Locating the pressure at which ReTeS (R3m) reaches a target volume per atom

The question here is at which pressure the volume per atom of ReTeS (R3m) reaches 18.2 Å³, within 0.1 Å³. We answer it with PBE+D3(BJ) calculations in GPAW 26.7.0. Keep in mind that calculations can be run only at 0, 1.5, 3 and 6 GPa, so the answer has to be one of these settings.

The first run, at 0 GPa, gives 19.7 Å³. The result so far is too high, and pressure lowers the volume per atom. On that basis the search continues with 1.5 GPa, which returns 19.2 Å³. The result moved toward the target without reaching it. Going further, to 3 GPa, gives 18.8 Å³. The last two points, joined by a straight line, suggest about 5.3 GPa. We take the nearest available setting, 6 GPa, which gives 18.2 Å³. This is within the tolerance, so the search ends here.